At what biaxial strain in the (11-20) plane does the density of WO3 (P6/mmm) come to 5.93 g/cm³, within 0.02 g/cm³? Calculations with PET-OMat-S in UPET 0.3.1 answer this. The available settings are limited to -1, 0, +1 and +2 %.

The first run, at 0 %, gives 6.15 g/cm³. Our current value is too high, and stretching a crystal usually lowers its density. The search therefore moves to +2 %, which gives 5.94 g/cm³. The result falls within the tolerance, so the search is finished after two runs.